We want the pressure at which Ca (I4/mmm) has a density of 1.68 g/cm³, to within 0.01 g/cm³. To find it we run PBEsol in the unnamed code at several settings. Only -2, -1, 0, 0.3, 0.7, 1.5, 3, 5, 7.5 and 10 GPa are available as settings for a run.

We start at 1.5 GPa and get 1.79 g/cm³. The value so far is too high. Since pressure raises the density, the next setting to try is -2 GPa, which gives 1.42 g/cm³. The linear estimate from the two latest results is about 0.46 GPa. At 0.3 GPa, the nearest available setting, the result is 1.68 g/cm³. This is within the tolerance, and the search is complete after three runs.

For reference, here are all the runs from this entry, in the order they were done.

\begin{tabular}{lr}
\hline
pressure (GPa) & density (g/cm³) \\
\hline
1.5 & 1.79 \\
-2 & 1.42 \\
0.3 & 1.68 \\
\hline
\end{tabular}